Mo4Se7S (Pm): adjusting biaxial strain in the (001) plane to reach a given volume per atom

We looked for the biaxial strain in the (001) plane that brings the volume per atom of Mo4Se7S (Pm) to 20.415 Å³ (tolerance 0.050 Å³), calculating with rev-vdW-DF2 in VASP 6.6.1. The settings open to us are limited to -1.5, -0.75, 0, +0.75 and +1.5 %.

Starting at 0 %, we obtain 20.180 Å³. Because stretching a crystal usually gives it more volume, a result that is too low calls for a move towards +1.5 %. That run gives 20.639 Å³. A straight line through the last two runs reaches the target at about +0.77 %. The nearest available setting is +0.75 %, which gives 20.405 Å³. That is within the tolerance of the target, so the search stops here.